Among 15 crystals that contain hafnium, I looked for one with a mean nearest-neighbour distance of 2.0709 Å, within 0.0400 Å. I calculated the mean nearest-neighbour distance with optB88-vdW in CP2K, one candidate at a time.

I already had the mean atomic mass of each candidate. The list follows.

| candidate | mean atomic mass (u) |
|---|---|
| ZrHf3O8 (Amm2) | 63 |
| HfRu (CsCl type) | 140 |
| HfSi2 (P6_422) | 78 |
| Hf3SiO8 (Immm) | 58 |
| Hf2CN4 (P-3m1) | 61 |
| HfPtS4 (P2/m) | 84 |
| HfS2 (fluorite) | 81 |
| HfSeS (P-3m1) | 97 |
| HfS (WC type) | 105 |
| YHfCu2Si4 (P4mm) | 63 |
| HfO2 (I4_1/amd) | 70 |
| CaLa2Hf (P-3m1) | 124 |
| HfSe2 (CdI2 type) | 112 |
| HfSeS (C2/m) | 97 |
| HfMoPb2S4 (P-6m2) | 102 |

The choice of candidates follows earlier results for crystals that contain hafnium: there, those whose mean atomic mass is higher mostly have a mean nearest-neighbour distance that is larger as well.

For the first candidate, HfS, I obtained 2.6141 Å.

That is too high, so I moved to a crystal with a lower mean atomic mass: HfSi2, at 78 u. It gave 2.6904 Å.

HfSi2 did not follow the rule of thumb: its result moved away from the target. So the mean atomic mass is only part of the picture, and the search continued. To bring the value down, I turned to a crystal with a lower mean atomic mass. That was Hf2CN4, at 61 u, which gave 1.7203 Å.

Following a straight line through the last two results leads to a mean atomic mass of about 67 u. I ran HfO2, the nearest remaining candidate at 70 u, and obtained 2.0539 Å.

The value is close enough to 2.0709 Å, so this crystal is the one I wanted, found after four runs.